At which strain along [001] under uniaxial stress does the maximum zone-centre phonon frequency without LO shift of SiC (zinc blende) come to 735.98 cm⁻¹, within 0.80 cm⁻¹? This is answered by MACE-MPA-0 calculations carried out in MACE. Runs are restricted to -2.4, -1.2, 0, +1.2 and +2.4 %, and no other settings can be used.

The calculation at 0 % yields 744.57 cm⁻¹. Since the result is too high and one run does not show the direction, -1.2 % is tried next. The result is 748.43 cm⁻¹.

Linear estimation from the last two runs gives about +2.7 %. The run is made at +2.4 %, the closest available, with the result 736.03 cm⁻¹. Since the target is reached within the tolerance, the search is complete.